This entry tracks the search for the biaxial strain in the (001) plane that brings the volume per atom of Co2NiPtSi4 (Pm) to 12.46 Å³, within 0.02 Å³, using PBEsol calculations in SIESTA 5.4.2. The available runs cover -3, -2, -1 and 0 %, and nothing in between or beyond.

The first run, at -3 %, gives 12.06 Å³.
So far the result is too low. We know that stretching a crystal usually gives it more volume, so the search moves to -2 %. That run gives 12.20 Å³.
A linear estimate from the last two runs points to about -0.1 %. We use 0 %, the closest setting available, and get 12.47 Å³.
This is close enough to the target of 12.46 Å³, and the search ends after three runs.

Below is every run from this entry, sorted by when it was made.

```json
[
  {"strain (%)": -3, "volume per atom (Å³)": 12.06},
  {"strain (%)": -2, "volume per atom (Å³)": 12.20},
  {"strain (%)": 0, "volume per atom (Å³)": 12.47}
]
```